## Biaxial strain in the (111) plane as a control on the band gap of SnO2 (Pa-3)

This section traces a search for the biaxial strain in the (111) plane at which the band gap of SnO2 (Pa-3) equals 2.501 eV, within 0.050 eV, based on PBE0@PBE calculations performed in GPAW 26.7.0. All calculations start from crystal structures that were first relaxed with PBE. No settings other than -2, -1, 0, +1 and +2 % were considered in the runs.

A first calculation at 0 % gives a value of 2.613 eV. The value is too high, but with only one point the direction is unclear. A run at -1 % gives 2.788 eV.

A linear estimate from the last two results places the target near +0.6 %. We therefore run at +1 %, the closest available setting, and obtain 2.383 eV. The search ends without a suitable setting. The target, 2.501 eV, falls between the results for 0 % and +1 %, two adjacent settings, and neither lies within the tolerance. The nearer result is that of 0 %, at 2.613 eV. Interpolating linearly between them suggests the target would be reached near +0.5 %.

The runs discussed so far are gathered below, arranged in the sequence in which they were performed.

\begin{tabular}{lr}
\hline
strain (\%) & band gap (eV) \\
\hline
0 & 2.613 \\
-1 & 2.788 \\
1 & 2.383 \\
\hline
\end{tabular}